Which of 10 crystals of four elements has a minimum direct gap of 0.43 eV, within 0.07 eV? We calculate the minimum direct gap for one candidate at a time with MS2 in GPAW. All calculations use structures relaxed beforehand with PBE+D3(BJ). Below, each candidate appears with its known mean atomic mass.

<table>
<tr><th>candidate</th><th>structure</th><th>mean atomic mass (u)</th></tr>
<tr><td>InSbTe2S</td><td>R3m</td><td>104.8</td></tr>
<tr><td>GaInSeS</td><td>P3m1</td><td>73.9</td></tr>
<tr><td>ZrHfTiS6</td><td>R3</td><td>56.7</td></tr>
<tr><td>TiCdCl2O2</td><td>Pmm2</td><td>43.9</td></tr>
<tr><td>ZrHfSe2S2</td><td>P-3m1</td><td>82.0</td></tr>
<tr><td>In8Te3Se3S2</td><td>P3m1</td><td>100.1</td></tr>
<tr><td>CaTiCl2O2</td><td>Pmm2</td><td>31.8</td></tr>
<tr><td>Mo2TeSe2S</td><td>P3m1</td><td>84.9</td></tr>
<tr><td>WMoSe2S2</td><td>Pm</td><td>83.6</td></tr>
<tr><td>Al2GaB3N6</td><td>Amm2</td><td>20.0</td></tr>
</table>

The search draws on earlier results for crystals of four elements, which show that a higher mean atomic mass mostly comes with a smaller minimum direct gap.

The first candidate is CaTiCl2O2, with a minimum direct gap of 1.96 eV.

Too high, so we turn to Mo2TeSe2S, whose mean atomic mass of 84.9 u is higher. It gives 0.76 eV.

A straight line through the last two results puts the target at a mean atomic mass of about 99.5 u. Of the remaining candidates, In8Te3Se3S2 comes nearest (100.1 u) and gives 0.43 eV.

This meets the target of 0.43 eV, and the search stops after three runs.